### Which of the crystals that contain silver has the band gap we need

Which of these 16 crystals that contain silver has a band gap of 1.2 eV, to within 0.1 eV? We work through them one at a time with GFN1-xTB in tblite. For each candidate, the volume per atom is known from earlier calculations and is given in the following table.

```
candidate          volume per atom (Å³)
Ag4BrCl3 (P-43m)                  28.65
Ag2IBr (P4mm)                     29.34
Ag3BrCl2 (Immm)                   22.85
ZnAg6Cl8 (Fm-3m)                  22.45
Cu3AgBr4 (Pm-3m)                  21.36
CuAg3I4 (R-3m)                    27.70
CuAgCl2 (P3m1)                    23.70
Ag4BrCl3 (Pm-3m)                  22.62
Ag2IBr (Imma)                     27.02
Ag2IBr (P4/nmm)                   27.12
Ag2HgI4 (I-4)                     37.20
Ag2BrCl (Imma)                    23.46
Ag2HgI4 (P-42m)                   38.44
Ag4BrCl3 (P4/mmm)                 19.90
CdAg2I4 (I-42m)                   37.90
Ag2ICl (R-3m)                     25.21
```

Among crystals that contain silver, a larger volume per atom mostly goes with a larger band gap, according to earlier results. This tells us where to look first.

The first candidate is Ag4BrCl3 (P-43m). Its band gap comes out as 2.6 eV.

The result is above the target. We move to a smaller volume per atom and pick Ag4BrCl3 (P4/mmm) (19.90 Å³), which gives 0.8 eV.

From the two latest results, a straight line gives a volume per atom of roughly 21.84 Å³. Among those left, Cu3AgBr4 is nearest with 21.36 Å³, and its result is 1.1 eV.

That is close enough to 1.2 eV, and this crystal is the one we were after.